# Crystals that contain tellurium screened by effective electron mass

Among 13 crystals that contain tellurium, one with an effective electron mass of 0.26 mₑ, within 0.03 mₑ, was sought. Each candidate was calculated in turn with GLLB-SC in GPAW 26.7.0. The crystal structures had been relaxed with PBE before these calculations.

Before the search, the band gap of each candidate was already known from earlier calculations:

```
candidate        structure  band gap (eV)
CdHg5Te6                C2            1.0
Li2GeTeO6               R3            3.4
Rb2TeCl6             Fm-3m            4.2
Cd4PTe2Br             Pmm2            0.9
Zn3Cd3TeSe3S2         P31m            1.7
MgTe           zinc blende            4.4
ZnBeCdTe3             P3m1            1.8
MgZnCd2Te3Se            Pm            1.8
Li3TaTe4O12             P1            4.9
Ba2TeO                P3m1            3.5
CdPbTe2                R3m            1.7
Mg2TeSe             P4/mmm            2.3
Cd5Te2Se2S              Cm            1.1
```

For crystals that contain tellurium, earlier results indicated that the effective electron mass is mostly larger where the band gap is larger. This was used to pick candidates. The first calculation, for ZnBeCdTe3, gave an effective electron mass of 0.12 mₑ. Being too low, this pointed to a crystal with a larger band gap. The choice was Mg2TeSe, with 2.3 eV, and it gave 0.28 mₑ. With this, the crystal matching 0.26 mₑ had been found, after two runs.